Searching crystals of space group Cm that contain selenium for a target effective hole mass

This entry identifies which of 11 crystals of space group Cm that contain selenium has an effective hole mass of 0.187 mₑ, within 0.020 mₑ. It calculates the effective hole mass for one candidate at a time with LDA in SIESTA 5.4.2. A separate method, PBE+D3(BJ), supplies the relaxed crystal structures used here. For each candidate, the band gap is already known from earlier calculations:

```
candidate    band gap (eV)
W2MoSe3S3             0.81
WMo2Se3S3             0.73
WMo3Se4S4             0.72
ZrHfSeS3              0.47
Ga5InTe5Se            0.47
WMoSeS3               0.71
ScSb3Te3Se3           0.34
Ga5InSe4S2            0.72
Ga3Te2Se              0.69
Ga2In2Se3S            0.42
Mo4TeSe4S3            0.55
```

Among crystals of space group Cm that contain selenium, a larger band gap mostly goes with a larger effective hole mass, according to earlier results. The search uses this to choose candidates.

The search starts with Ga3Te2Se, whose effective hole mass comes out at 0.275 mₑ. Since the value lies above the target, the search picks Mo4TeSe4S3, whose band gap of 0.55 eV is smaller. It gives 0.982 mₑ. Mo4TeSe4S3 moves the result away from the target, which shows that the band gap alone does not decide the outcome. Since the value lies above the target, the search picks ScSb3Te3Se3, whose band gap of 0.34 eV is smaller. It gives 0.186 mₑ. This crystal meets the target of 0.187 mₑ, so no further candidate follows.